For ZnHgSeS (P3m1), where does the ionisation energy hit 6.01 eV, to within 0.02 eV, as we vary the thickness of a film with (11-20) faces? We find out with r2SCAN+D4 in the unnamed plane-wave code. All crystal structures had been relaxed with PBEsol before these calculations were run. What we have to work with is a fixed set of settings, namely 4, 6.1, 8.1 and 10.1 Å.

The first run is at 4 Å, and it comes out at 6.05 eV. The first run lay at the limit of the available settings, and its value is too high. Of the settings left, 6.1 Å is taken next. The result is 6.01 eV. This lands close enough to 6.01 eV, so we are done after two runs.